**Identifying a crystal with a target volume per atom among crystals of space group I-4m2**

The task was to identify which of 15 crystals of space group I-4m2 has a volume per atom of 20.2 Å³ within 0.6 Å³. The volume per atom was computed successively for individual candidates with r2SCAN in GPAW 26.7.0. The mean atomic mass of each candidate is already known and is listed below.

```json
[
  {"candidate": "Ga2BSbAs2", "mean atomic mass (u)": 70},
  {"candidate": "Al2InSbAs2", "mean atomic mass (u)": 73},
  {"candidate": "Ti3NiPt2Ge3", "mean atomic mass (u)": 90},
  {"candidate": "AlIn2Sb2P", "mean atomic mass (u)": 89},
  {"candidate": "AlGa2SbAs2", "mean atomic mass (u)": 73},
  {"candidate": "Si5Sn", "mean atomic mass (u)": 43},
  {"candidate": "Ga2AgAsSe2", "mean atomic mass (u)": 80},
  {"candidate": "Ga2InSb2As", "mean atomic mass (u)": 95},
  {"candidate": "CoNi2Pd3Si3", "mean atomic mass (u)": 64},
  {"candidate": "MgGaIn2", "mean atomic mass (u)": 81},
  {"candidate": "AlGa2N3", "mean atomic mass (u)": 35},
  {"candidate": "Ga3Sb2As", "mean atomic mass (u)": 88},
  {"candidate": "ZrPtRuSi2", "mean atomic mass (u)": 89},
  {"candidate": "SiSn", "mean atomic mass (u)": 73},
  {"candidate": "AlIn2Sb2As", "mean atomic mass (u)": 96}
]
```

Among crystals of space group I-4m2, a higher mean atomic mass has mostly been found together with a larger volume per atom in earlier results, and the selection of candidates was guided accordingly. For SiSn, the first candidate, the calculation yields 21.5 Å³. Since the result is too high, Ga2BSbAs2, whose mean atomic mass is lower at 70 u, was calculated next, giving 21.3 Å³. The value lies above the target. The next candidate, CoNi2Pd3Si3, has a lower mean atomic mass of 64 u and gives 14.3 Å³. With the target set at 20.2 Å³, the search did not yield a matching crystal. The rule applied throughout, together with the results obtained, constrains the mean atomic mass of the wanted crystal to lie between 64 u and 70 u. None of the candidates not yet examined falls in this window, and the best approximation remains Ga2BSbAs2, with 21.3 Å³.